Here it is shown how the share of Si replaced by Ga can be found at which the lattice parameter c of SiC (R-3m) equals 16.2166 Å to within 0.0100 Å. Each run is a calculation with GFN1-xTB in tblite 0.8.0. The choice of settings is limited, since a run can be set up only at 0, 3.85, 7.14 and 12.5 %.

First, the calculation is run at 7.14 %, giving 16.3429 Å. Here the result lies too high. To find out which way to go, a second run is needed, and it is made at 3.85 %. A value of 16.2821 Å is obtained. A straight line through the last two runs reaches the target at about 0.3 %. The nearest setting available is 0 %, where 16.2153 Å is obtained. This is within the tolerance, so the search is complete.